### The band gap of crystals that contain yttrium and the search for a specified value

Which of 10 crystals that contain yttrium has a band gap of 3.77 eV, to within 0.20 eV? To answer this, candidates are calculated one after another with r2SCAN in GPAW 26.7.0. As a basis for the selection, the table lists the previously known mean atomic mass of each candidate.

\begin{tabular}{lr}
\hline
candidate & mean atomic mass (u) \\
\hline
LuYZnOs (F-43m) & 129.87 \\
YScV2Si4S4 (I4mm) & 39.69 \\
Cs2LiYCl6 (Fm-3m) & 57.44 \\
YRu2 (P6\_3/mmc) & 97.02 \\
Y2ScInN4 (Cmme) & 49.20 \\
YOF (R-3m) & 41.30 \\
YTe (zinc blende) & 108.25 \\
Y2Zr2O7 (Fd-3m) & 42.93 \\
YSn2 (cubic Laves) & 108.78 \\
La5YTa2O14 (C2/m) & 62.24 \\
\hline
\end{tabular}

Among crystals that contain yttrium, a higher mean atomic mass has in earlier results mostly gone with a smaller band gap, and the selection is guided accordingly.

For YOF, the first candidate, the band gap comes out as 5.51 eV. The value is above the target. A higher mean atomic mass is therefore sought, and La5YTa2O14 (62.24 u) is calculated next, giving 3.83 eV. This result matches the target within the tolerance, so the crystal is the one being looked for. The search required two runs.